## Screening crystals that contain oxygen for a target band gap

We look for a crystal with a band gap of 5.872 eV, within 0.200 eV, among 13 crystals that contain oxygen. Each candidate is calculated separately with HSE06@PBE, using GPAW 26.7.0. Before these calculations, all structures were relaxed with r2SCAN.

The mean atomic mass of each candidate is known beforehand and appears in the table below.

```
candidate	structure	mean atomic mass (u)
SnPbB2O6	R-3	44
Zn4SiGeO8	P3m1	35
Sr2MgTeO6	Fm-3m	42
TaBi2SbO8	Immm	71
HfO2	P6_222	70
Li3BrO	Pm-3m	23
HfGeSO2	P4/mmm	63
CO2	P4_12_12	15
ZrIn2SnO6	R32	54
MgZnCdO3	Cm	42
Ba4SrSn5O15	P4/mmm	59
TaNbO5	Pm	51
BaCaZr2O6	P4/mmm	46
```

Previous work on crystals that contain oxygen indicates that a higher mean atomic mass usually accompanies a smaller band gap. This relation helps decide which candidate to try next.

The search starts with SnPbB2O6. Its calculated band gap is 4.880 eV. The result lies below the target, so the next choice is Zn4SiGeO8, with a lower mean atomic mass of 35 u. This gives 3.836 eV. The result for Zn4SiGeO8 went in the opposite direction to what the rule of thumb suggests, so the mean atomic mass is not the whole story. We go on with the search. As the result falls short of the target, we turn to a crystal with a lower mean atomic mass, namely CO2 (15 u), which yields 9.020 eV. Joining the last two results with a straight line points to a mean atomic mass of about 27 u. Among those still untried, Li3BrO (23 u) is nearest, and its result is 5.980 eV. This crystal is therefore the one that was looked for, and the search ends here.